**Searching crystals of space group Cmm2 that contain selenium for a target Debye temperature**

We search 13 crystals of space group Cmm2 that contain selenium for one with a Debye temperature of 179.96 K, within 5.00 K, computing candidates one by one with PBEsol in VASP. Known values of the mean nearest-neighbour distance, taken from earlier calculations, are given for all candidates in the table.

```
candidate,mean nearest-neighbour distance (Å)
Li3TaTe2Se2,2.518
BeCd3Se2S2,2.319
Zn3PbSe2S2,2.416
Mg2ZnCdSe2S2,2.426
MgCd3Se2S2,2.515
Mg3CdSe2S2,2.495
ZnCd3Te2Se2,2.586
TaAu3Te2Se2,2.568
MgZn3Se2S2,2.380
TaAg3Te2Se2,2.572
Mg3HgSe2S2,2.497
Zn3CdSe2S2,2.390
ZnIn2Se2S2,2.415
```

Earlier results for crystals of space group Cmm2 that contain selenium show that those with a larger mean nearest-neighbour distance mostly have a lower Debye temperature. This guides the choice of candidates.

We start with Mg3CdSe2S2, which gives 251.93 K. Above target, so we choose a larger mean nearest-neighbour distance. ZnCd3Te2Se2 (2.586 Å) gives 183.35 K. That matches the target of 179.96 K, and the search among crystals stops here.